Our aim is a change in volume per atom of −3.32 % for Nb3Pt (Pm-3n), within 0.20 %. The setting to vary is the pressure, and each run is a PET-OMat-S calculation in UPET. Runs can be done at 2, 4, 6 and 8 GPa, but not at any setting in between or beyond.

The search begins at 2 GPa, with a result of −1.01 %. The first run used the setting at one end of the range, and its value came out too high. That leaves only settings on one side, so the next run uses 6 GPa. It gives −2.88 %. We are getting closer but are not there yet. A run further on, at 8 GPa, gives −3.74 %. Between 6 GPa and 8 GPa, two neighbouring settings, the result crosses the target of −3.32 %, yet neither result is close enough to count. The best we can offer is 8 GPa, which gives −3.74 %. Linear interpolation places the target near 7.0 GPa.